Let us find the biaxial strain in the (001) plane at which Al8Se5S3 (Pm) reaches a volume per atom of 23.73 Å³, to within 0.04 Å³. We try settings one at a time, calculating each with UPET at the PET-OMat-S+D3(BJ) level. Keep in mind that results can be obtained for 0, +0.8, +1.6 and +2.4 % only, so those are the settings we can check.

The first run, at 0 %, gives 23.46 Å³. With the result too low, we use a piece of physics: stretching a crystal usually gives it more volume. That puts the next setting at +1.6 %, and the calculation gives 23.99 Å³.

Using a linear estimate through the last two points gives about +0.82 %. The nearest setting is +0.8 %, and there the value is 23.72 Å³. This meets the target of 23.73 Å³ within the tolerance, which took three runs in all.